**Determination of the biaxial strain in the (001) plane at which ScIn2Cu3O6 (C2/m) attains a specified volume per atom**

This record addresses the following question: at which biaxial strain in the (001) plane does the volume per atom of ScIn2Cu3O6 (C2/m) reach 13.743 Å³, within 0.030 Å³? The answer is determined by calculations with MACE-MPA-0 in MACE. Results exist for the settings -1.2, 0, +1.2 and +2.4 % only. Intermediate settings were not computed.

The run at +2.4 %, the first of the series, gives 14.439 Å³. As stretching a crystal usually gives it more volume, and the value obtained so far was too high, the search continued with +1.2 %. The result was 14.207 Å³. A straight line through the last two runs reaches the target at about -1.2 %. The nearest available setting is -1.2 %, which gives 13.741 Å³. The result is close enough to 13.743 Å³, so no further runs are needed. The search took three runs.